We search 13 crystals of space group C2/m for a band gap of 2.2 eV within 0.1 eV, calculating each candidate separately with AM05 in VASP 6.6.1. Each candidate already has a mean nearest-neighbour distance from earlier calculations. The table collects these values.

```
candidate  mean nearest-neighbour distance (Å)
Ge3SnS4                                 2.6267
Ge3SnSe4                                2.7644
Cs2CuAgO2                               2.2547
HfTi3O8                                 1.9601
Nb2O5                                   1.8567
SiGe2                                   2.3914
V2NiS4                                  2.2955
Sr2HfSnO6                               2.1506
Cs2CuAuO2                               2.2543
HfWN2                                   2.1927
Ge3SnTe4                                2.9584
Zr3HfO8                                 2.0854
Al2NiS4                                 2.3508
```

The search draws on a trend from earlier results: crystals of space group C2/m with a larger mean nearest-neighbour distance mostly have a smaller band gap.

For HfWN2, the first candidate, the calculation yields 0.0 eV. To raise the value, the next candidate is Nb2O5, with a smaller mean nearest-neighbour distance of 1.8567 Å. It gives 2.2 eV. This crystal reaches the target of 2.2 eV within the tolerance, and the search stops.